# The ionisation energy of AlGa2As3 (P3m1) as a function of thickness of a film with (11-20) faces

For AlGa2As3 (P3m1) I wanted the thickness of a film with (11-20) faces at which the ionisation energy reaches 5.373 eV, within 0.004 eV. I searched for it with r2SCAN calculations in VASP 6.6.1. Before these calculations, the crystal structures were relaxed with PBE. The available settings are 4.1, 6.1, 8.1 and 10.2 Å. No runs are possible between or beyond these values.

The first run, at 4.1 Å, gave 5.622 eV.

The first run, made at the limit of the available settings, produced a value that was too high. All remaining candidates therefore lay on one side of it, and of these I took 8.1 Å, which gave 5.372 eV.

Since this lies within the tolerance, no further runs were needed. The search took two runs in total.